Objective: a band gap of 2.9 eV ± 0.1 eV among 10 crystals that contain oxygen. Method: B3PW91 in VASP, one candidate per run. All structures were first relaxed with r2SCAN and then used as input. For guidance, the mean atomic mass of each candidate is known and tabulated here.

| candidate | structure | mean atomic mass (u) |
|---|---|---|
| LiGaO2 | I4_1/amd | 27 |
| SiGeSn2O8 | I-4m2 | 39 |
| Sc2CuAgO4 | P-6m2 | 41 |
| Sr2PbO4 | I4/mmm | 64 |
| La4TeSO4 | Cmmm | 78 |
| Ga2O3 | C2/m | 37 |
| TiO2 | Pbca | 27 |
| Sr2SiO4 | I4/mmm | 38 |
| LiAlO2 | I4_1/amd | 16 |
| Y2CuAgO4 | P-6m2 | 52 |

Guiding rule, from earlier results for crystals that contain oxygen: the mean atomic mass and the band gap mostly move in opposite directions, so a higher mean atomic mass points to a smaller band gap.

Run 1: Y2CuAgO4, 3.8 eV.

Since the result is above target, Sr2PbO4 is chosen for its higher mean atomic mass of 64 u. It gives 2.9 eV.

The value agrees with 2.9 eV within tolerance, which identifies this crystal as the one being searched for.